Which of 8 crystals of space group I-42m that contain oxygen has an effective hole mass of 2.016 mₑ, within 0.030 mₑ? Candidates are calculated one at a time with PBEsol in GPAW. The band gap of every candidate is known from earlier calculations and is listed below.

```
candidate  band gap (eV)
Zr2GeSnO8          2.532
Zr2HfSnO8          3.664
SrHfAl2O6          3.175
SrAl2SnO6          0.963
Zr3GeO8            4.030
Zr3TiO8            3.393
LaAl2BiO6          2.494
Hf3SiO8            4.533
```

The choice is guided by earlier results for crystals of space group I-42m that contain oxygen: a larger band gap there mostly comes with a larger effective hole mass. The first candidate is Zr3TiO8, with an effective hole mass of 1.582 mₑ. Next, with a larger band gap: Hf3SiO8 (4.533 eV), giving 2.036 mₑ. This is the crystal being looked for. The search ends after two runs.